For Ag2O (Pn-3m), the strain normal to the plane is to be brought to 3.217 % within 0.300 % by choosing the biaxial strain in the (001) plane. Runs use MACE-MPA-0+D3(BJ) in MACE. The choice is restricted to -1.6, -0.8, +0.8 and +1.6 %.

At −0.8 %, the first calculation gives 1.539 %.

So far the result is too low. It is known that a crystal that is stretched in a plane usually gets thinner across it. The search therefore moves to −1.6 %, which gives 3.055 %. That meets the target of 3.217 % within the tolerance, so no further runs are needed.